At which pressure does the maximum zone-centre phonon frequency without LO shift of Hg3Te2Se (I-4m2) come to 149.62 cm⁻¹, within 2.00 cm⁻¹? I settle this with PET-OMat-S calculations in UPET. The protocol allows runs at 0, 2, 4 and 6 GPa and at no other settings.

My first calculation is at 0 GPa, with a result of 137.81 cm⁻¹. The first run, at the extreme end of the available settings, gave a result that was too low, so only the settings on one side of it remain. I continue with 2 GPa, which gives 148.79 cm⁻¹. With this the target is met, and I close the search after two runs.